At which strain along [0001] under uniaxial stress does the uniaxial stress of ZnPbSeS (P3m1) reach 0.351 GPa? A deviation of 0.040 GPa is allowed. The runs use rev-vdW-DF2 in VASP 6.6.1. The settings at which a calculation may be performed are restricted to -3, -1.5, +1.5 and +3 %.

At +1.5 %, the first run yields 0.175 GPa. So far the result was too low. It is known that more stretching needs more tensile stress. That pointed to +3 % as the next setting. The run gave 0.371 GPa. The target is 0.351 GPa, and this is within the tolerance. We stop here.